We seek the strain along [11-20] under uniaxial stress at which Sb2Te2Se (R3m) has a volume per atom of 31.03 Å³, to within 0.01 Å³, and we use vdW-DF-cx in SIESTA 5.4.2 to find it. The calculations cover only the settings -1, 0, +1 and +2 %.

We begin at 0 % and obtain 30.94 Å³. The value so far is too low. Since stretching a crystal usually gives it more volume, the next run moves to +2 %, which gives 31.13 Å³.

The last two runs, joined by a straight line, point to roughly +0.9 %. We choose +1 %, the nearest available setting, and find 31.03 Å³. With this value inside the tolerance, the search stops. It takes three runs in all.

The table that follows records each of these runs, arranged in the order in which they took place.

\begin{tabular}{lr}
\hline
strain (\%) & volume per atom (Å³) \\
\hline
0 & 30.94 \\
2 & 31.13 \\
1 & 31.03 \\
\hline
\end{tabular}